A sequence of runs with r2SCAN in the unnamed code is carried out to identify the strain along [001] under uniaxial stress at which the volume per atom of ScTaO4 (Pnc2) equals 11.68 Å³ within 0.01 Å³. The settings considered here are restricted to -1.6, -0.8, 0, +0.8 and +1.6 %.

Starting at 0 %, the calculation gives 11.65 Å³. It is known that stretching a crystal usually gives it more volume. With the current value too low, the calculation was therefore repeated at +0.8 %, which yielded 11.68 Å³. The target is thus reached within the tolerance, and the search was completed after two runs.